The question was which of 14 crystals that contain lithium had a mean nearest-neighbour distance of 3.009 Å, within 0.050 Å. The mean nearest-neighbour distance was calculated with PBEsol in VASP 6.6.1, one candidate at a time. For every candidate, the mean atomic mass had been known beforehand. The values are given below.

| candidate | structure | mean atomic mass (u) |
|---|---|---|
| LiC | P6_3/mmc | 9.5 |
| Li2MgTa2O7 | I4/mmm | 42.7 |
| Li2GaRhO4 | P-3m1 | 31.3 |
| LiTi2N3 | Cmcm | 24.1 |
| LiGaS2 | Pna2_1 | 35.2 |
| Li2CdPb | Heusler | 83.4 |
| LiY3TeSeS3 | P-6 | 64.0 |
| SrLi | CsCl type | 47.3 |
| Li3InH8N4 | I-4 | 12.5 |
| Li2YSbTe4 | P2/m | 91.9 |
| Na3Li2F5 | R-3m | 17.8 |
| Li3Cd | Fm-3m | 33.3 |
| LiBiS2 | P4/mmm | 70.0 |
| Cs2LiGaI6 | P4/mmm | 110.4 |

For crystals that contain lithium, earlier work had found that the mean nearest-neighbour distance tended to be larger when the mean atomic mass was higher. This served as a guide in choosing candidates.

The first candidate was LiY3TeSeS3, whose mean nearest-neighbour distance came out at 2.508 Å. As the value was below the target, Li2YSbTe4 was calculated next, having a higher mean atomic mass, 91.9 u. It gave 2.998 Å. With this, the crystal in question had been found, and the search concluded.